### Tuning the band gap of Na2PtO6 (R-3) by pressure

Calculations with PBE in CP2K are used to find the pressure at which the band gap of Na2PtO6 (R-3) comes to 1.11 eV, to within 0.01 eV. Calculations are available only at 0, 1.5, 3 and 6 GPa.

A first calculation at 0 GPa yields 0.96 eV.
A value that is too low at the very edge of the range leaves only one direction open. Accordingly, 1.5 GPa is tried next, with a result of 1.04 eV.
A straight line through the last two runs reaches the target at about 2.8 GPa. The nearest available setting lies at 3 GPa, where the result is 1.11 eV.
The result meets the target of 1.11 eV within the tolerance, so the search stops after three runs.